**A search of films with (11-20) faces for a target electron affinity**

Our question is which of 10 films with (11-20) faces has an electron affinity equal to 3.0 eV, within a tolerance of 0.1 eV. We answer it by calculating one candidate at a time, with HSE06@PBE in GPAW. The geometry of each crystal was fixed in advance by a relaxation with PBEsol. We start from earlier calculations, which provide the band gap of each candidate. The following table summarizes them.

```
candidate,crystal structure,film,band gap (eV)
Ge2TeS(11-20),R3m,4.0 Å,1.5
Al2BAs3(11-20),P3m1,7.6 Å,1.5
La2SeO2(11-20),P-3m1,8.1 Å,3.3
KBiS2(11-20),R-3m,6.1 Å,1.4
Mg3HgTe3S(11-20),P3m1,4.5 Å,3.2
NaBiS2(11-20),R-3m,8.0 Å,2.5
GaInS3(11-20),R3c,12.7 Å,2.4
AlGaSbP(11-20),–,"8 Å, Sb at the surface",0.7
SnC(11-20),wurtzite,"3.5 Å, H-capped",4.6
MgZn2Te3(11-20),P3m1,6.5 Å,2.5
```

To choose among the candidates, we can draw on earlier results for films with (11-20) faces. In these, crystals with a larger band gap mostly have a smaller electron affinity. A first calculation is made for SnC(11-20). The result is 1.4 eV. This is too low, so we next choose a crystal with a smaller band gap: Mg3HgTe3S(11-20), whose band gap is 3.2 eV. It gives 3.0 eV. With this result we have found the crystal we were looking for, and no further candidates need to be examined.